**Ru (hcp): matching a target strain normal to the plane through the biaxial strain in the (0001) plane**

For Ru (hcp), we looked for the biaxial strain in the (0001) plane at which the strain normal to the plane was 0.4 %, give or take 0.1 %. We ran PET-OMat-S in UPET at one setting after another. We could only run calculations at -1, -0.5, +0.5 and +1 %, so we limited the search to these settings.

Our first run was at -0.5 %. It gave 0.2 %. At this point the value was too low. We knew that a crystal that is stretched in a plane usually gets thinner across it, so we chose -1 % as the next setting, on the side that this pointed to. It gave 0.5 %. This was close enough. The setting -1 % gave 0.5 %, and the search was finished after two runs.